Among 14 crystals of space group P1, we search for an estimated Vickers hardness of 8.01 GPa, with a tolerance of 0.10 GPa. The estimated Vickers hardness is calculated for one candidate after another, with PET-OMat-S in UPET.

Earlier calculations give the bulk modulus for each candidate. They are listed in the table below.

| candidate | bulk modulus (GPa) |
|---|---|
| Si8GeSn3 | 67.16 |
| Al6GaBP8 | 86.28 |
| AlGa3Sb2As2 | 52.27 |
| Al4Sb2AsP | 59.50 |
| AlGa3In4As4P4 | 60.06 |
| Si8Ge3Sn | 73.76 |
| AlGa4InAs3P3 | 64.45 |
| Al2Ga4As3P3 | 68.67 |
| AlGa5Sb2As4 | 54.48 |
| AlGa5As4P2 | 65.09 |
| Ga4In2As3P3 | 61.04 |
| Ga6As3PN2 | 85.24 |
| Al3Ga2In3As2P6 | 67.19 |
| Al2GaInSb4 | 44.66 |

Earlier results for crystals of space group P1 show a trend. Those with a higher bulk modulus mostly have a higher estimated Vickers hardness. I used this to choose the next candidate. Our first candidate is Al3Ga2In3As2P6, with a calculated estimated Vickers hardness of 5.69 GPa. This is too low. So we pick a crystal with a higher bulk modulus: Al6GaBP8, with 86.28 GPa. It gives 8.02 GPa. This result is within the tolerance, so the search is over. This is the crystal we wanted.